## Selection among crystals that contain cadmium by density

A crystal with a density of 3.23 g/cm³ within 0.10 g/cm³ is sought among 13 crystals that contain cadmium. The calculations, performed one candidate at a time, employ PBE in VASP.

The candidates and their known mean atomic mass are listed as follows.

| candidate | mean atomic mass (u) |
|---|---|
| Ta3Cd (P6_3/mmc) | 164 |
| Cd3Br2 (R-3m) | 99 |
| Cd3HgTe4 (P-4m2) | 131 |
| Be3CdS4 (Pmn2_1) | 33 |
| Cs2CdSi (P4/mmm) | 102 |
| Cd2S (Cmmm) | 86 |
| CdCl (zinc blende) | 74 |
| CdTe (rock salt) | 120 |
| InCdS2 (P-3m1) | 73 |
| Mg2CdO3 (P-3m1) | 35 |
| Be2CdO3 (P2/m) | 30 |
| Mg2CdS3 (I4/mmm) | 43 |
| CdTe (Cmcm) | 120 |

For crystals that contain cadmium, prior data suggest that the mean atomic mass and the density rise together: a higher mean atomic mass mostly coincides with a higher density. This relation is used to guide the search.

We begin with CdTe (Cmcm), for which the density comes out as 6.90 g/cm³.

The result being too high, the search proceeds to InCdS2, whose mean atomic mass of 73 u is lower. It returns 5.48 g/cm³.

The value lies above the target. The next candidate, Mg2CdS3, has a lower mean atomic mass of 43 u and gives 3.76 g/cm³.

With the result too high, Mg2CdO3 is selected for its lower mean atomic mass (35 u). Its calculated value is 5.30 g/cm³.

Contrary to the rule of thumb, Mg2CdO3 moved the result away from the target. Evidently the mean atomic mass does not account for everything, and the search goes on. With the result too high, Be2CdO3 is selected for its lower mean atomic mass (30 u). Its calculated value is 3.05 g/cm³.

The result being too low, the search proceeds to Be3CdS4, whose mean atomic mass of 33 u is higher. It returns 3.28 g/cm³.

Its result meets the target of 3.23 g/cm³, so this is the crystal that was looked for.